# Screening of crystals of three elements by transverse speed of sound

Among 10 crystals of three elements, the aim is to find one whose transverse speed of sound equals 2.65 km/s to within 0.05 km/s. Candidates are calculated one after another with MACE-MPA-0 in MACE.

For each candidate, the mean nearest-neighbour distance is known from earlier calculations and is given below.

| candidate | mean nearest-neighbour distance (Å) |
|---|---|
| AlGaS3 (Cm) | 2.3106 |
| Al2CoCu (P4/mmm) | 2.4918 |
| CoNiS2 (P-3m1) | 2.3366 |
| V3FeSi4 (R3) | 2.3855 |
| ZrMnF6 (Fm-3m) | 2.0560 |
| Al2GaN3 (Cmc2_1) | 1.9116 |
| ScRhSe (half-Heusler) | 2.6468 |
| AlCo2Sb (Pmn2_1) | 2.4777 |
| TiInO3 (cubic perovskite) | 2.1324 |
| Fe2CoNi (Cmmm) | 2.5221 |

For crystals of three elements, earlier results indicate that the mean nearest-neighbour distance and the transverse speed of sound mostly move in opposite directions: a larger mean nearest-neighbour distance tends to accompany a smaller value of transverse speed of sound. The choice of candidates follows this. For V3FeSi4, the first candidate, the calculation gives 3.17 km/s. To bring the value down, the next candidate is Fe2CoNi, with a larger mean nearest-neighbour distance of 2.5221 Å. Its result is 2.60 km/s. This crystal fulfils the condition, which concludes the search.